**The minimum direct gap of Ga2In4As5P (P3m1) as a function of pressure**

This section reports on a search for the pressure at which Ga2In4As5P (P3m1) attains a minimum direct gap of 0.318 eV, with a tolerance of 0.020 eV. All runs use r2SCAN in VASP. Structural relaxation had been carried out in advance with PBEsol, and the resulting geometries were used as given. The available settings are limited to 0, 1.5, 3 and 4.5 GPa, and calculations at intermediate values are not possible.

The initial run was made at 0 GPa and produced 0.215 eV. The starting setting was the most extreme one available. Its value fell short of the target. Settings on the far side do not exist, so the search moved the other way. With 1.5 GPa, the value is 0.331 eV.

The result is within the tolerance, so no further runs are required. An interpolation between the runs indicates that a value of exactly 0.318 eV corresponds to roughly 1.33 GPa.